Dependence of the in-plane stress of CoPd (C2/m) on biaxial strain in the (100) plane

Calculations with PBE in the unnamed plane-wave code are used to locate the biaxial strain in the (100) plane at which the in-plane stress of CoPd (C2/m) equals -3.473 GPa to within 0.300 GPa. Runs are available only at -1, -0.5, +0.5 and +1 %.

At +1 %, the starting point, the result is 3.149 GPa. The current value is too high, and more stretching needs more tensile stress. This points to +0.5 % as the next setting. It gives 1.631 GPa.

A straight line through the last two runs reaches the target at about -1.18 %. The nearest available setting, -1 %, gives -3.610 GPa. This is within the tolerance, and the search ends.